We want to know the share of Y replaced by Bi at which LaY3Se4 (Pm-3m) has a lattice parameter a of 5.8672 Å, to within 0.0200 Å. The runs below were done with LDA in VASP. Results can be looked up for the settings 0, 33.3, 66.7 and 100 %, but not for any intermediate setting.

The search begins with a run at 66.7 %. The result is 5.9623 Å.

The result is above the target. A single run does not tell us the direction, so a second one follows at 0 %, giving 5.7436 Å.

Drawing a straight line through the last two results, we expect the target at about 38 %. The run at 33.3 %, the nearest setting we can use, gives 5.8640 Å.

The result lies within the tolerance, and no further runs are needed.